The aim was to find, among 12 crystals of space group Pm, a crystal whose formation energy equals -0.8310 eV/atom to within 0.0900 eV/atom. Each candidate was calculated in turn using MACE-MPA-0+D3(BJ) in MACE.

The volume per atom of each candidate, as obtained in earlier calculations, appears in the table below.

| candidate | volume per atom (Å³) |
|---|---|
| W4Se3S5 | 18.9 |
| GeSnSe2S2 | 22.5 |
| Mg2CdSn5O8 | 17.1 |
| Bi4Se3SCl4 | 27.5 |
| ZrZnAl2N4 | 12.0 |
| Ga5InAs3P3 | 22.4 |
| BiSb3Te6 | 32.2 |
| Bi4Sb4TeSe5S6 | 26.5 |
| ZnIn6SiN8 | 14.6 |
| Si2GeSnO8 | 9.4 |
| LiNbAlSbO6 | 12.5 |
| W2Mo2SeS7 | 18.0 |

Earlier data for crystals of space group Pm suggest that the volume per atom and the formation energy vary together: where the volume per atom is larger, the formation energy is mostly higher as well. The choice of candidates followed this pattern. The initial candidate was W2Mo2SeS7, whose formation energy came out at -0.9279 eV/atom. With the result below the target, the search moved to W4Se3S5, whose volume per atom is larger at 18.9 Å³, and obtained -0.8042 eV/atom. This crystal thus satisfies the target of -0.8310 eV/atom and concludes the search.